## The strain along a shortest lattice vector under uniaxial stress at which Ba3SnO4 (single layer) reaches a given band gap

For Ba3SnO4 (single layer), the question is which strain along a shortest lattice vector under uniaxial stress brings the band gap to 0.803 eV, within 0.010 eV. Runs with PW91 in PySCF 2.15.1 settle it. A word on the structures: they were relaxed with PBEsol before the calculations reported here. Calculations are available only at the following settings: -1, 0, +1 and +2 %.

The first run, at +1 %, gives 0.900 eV.

This is too high, and a single run does not tell us in which direction to move, so a second run is made at 0 %. It gives 0.834 eV.

We moved the right way, though not far enough, and so continue to -1 %, which yields 0.765 eV.

The available settings do not allow the target of 0.803 eV to be met within the tolerance. The two neighbouring settings -1 % and 0 % bracket it, and 0 % comes nearer, with 0.834 eV. A straight line between their results meets the target at about -0.4 %.